Crystals that contain yttrium: picking a crystal with the desired effective electron mass

The task is to find, among 13 crystals that contain yttrium, one whose effective electron mass is 0.46 mₑ within 0.07 mₑ. The effective electron mass comes from optB88-vdW calculations in CP2K, run for one candidate at a time. For each candidate, the band gap from earlier calculations is as follows.

```
candidate   structure  band gap (eV)
Na2YAuCl6       Fm-3m          1.801
Cs2NaYCl6       Fm-3m          5.094
Cs2LiYCl6       Fm-3m          4.881
YScGaN3          Imm2          1.048
YSc2InN4        I-4m2          0.820
YGaN2           P-4m2          0.388
CsKNaYCl6       F-43m          5.037
Y2CdS4         spinel          1.111
CsNaYTlCl6      F-43m          4.225
YSc2AlN4         Pmmm          0.314
YAgI2F2           R3m          0.638
YScAl2N4         P2/m          0.742
YSc2InN4         Pmmm          0.723
```

In earlier results for crystals that contain yttrium, the band gap and the effective electron mass mostly rise together. A larger band gap therefore points to a larger effective electron mass, and that guides the choice.

For Y2CdS4, the first candidate, the result is 0.22 mₑ. Since the value falls short, a candidate with a larger band gap comes next. That is Na2YAuCl6 (1.801 eV), which gives 0.39 mₑ. With this result inside the tolerance, the search is complete after two runs.